Calculations with HSE06@PBE in GPAW 26.7.0 are used to find which of 12 films with (010) faces reaches an ionisation energy of 8.01 eV, within 0.20 eV. We go through the candidates one by one. Before these calculations, each structure had been relaxed with PBEsol.

We start from values found in earlier calculations. The following table gives the band gap for each candidate.

| candidate | crystal structure | film | band gap (eV) |
|---|---|---|---|
| Al3SbAsP(010) | Cm | 8.2 Å | 1.7 |
| Ga5AsP4(010) | Cm | 3.9 Å | 2.5 |
| AlIn2P3(010) | Imm2 | 18.2 Å | 1.9 |
| Al3As2P(010) | Cc | 6.0 Å | 0.9 |
| Si5Ge(010) | Imm2 | 11.6 Å, H-capped | 1.6 |
| Al2GaP3(010) | Imm2 | 5.8 Å | 1.2 |
| GaHO2(010) | Pnma | 7.4 Å | 4.3 |
| Ga5SbAs4(010) | Cm | 4.1 Å | 2.0 |
| SiGeO4(010) | Pc | 21.2 Å | 4.9 |
| SiO2(010) | Cc | 4.4 Å | 7.3 |
| CsPbI3(010) | Pnma | 4.8 Å | 3.9 |
| HfO2(010) | P2_1/c | 7.8 Å | 3.4 |

We can make use of earlier results for films with (010) faces. In those, the band gap and the ionisation energy mostly rise together, so a larger band gap points to a higher ionisation energy.

The first candidate is Ga5AsP4(010), which gives 5.94 eV.

The result falls short of the target. So we look for a larger band gap and take SiGeO4(010), with 4.9 eV. Its result is 9.39 eV.

A linear estimate from the last two results points to a band gap of about 3.9 eV. Among the remaining crystals, CsPbI3(010) is closest at 3.9 eV, and it yields 6.48 eV.

The last two results define a straight line. It reaches the target at a band gap of roughly 4.4 eV, so we take GaHO2(010), with 4.3 eV. The result is 8.03 eV.

That value is near enough to the target, and we stop here with this crystal.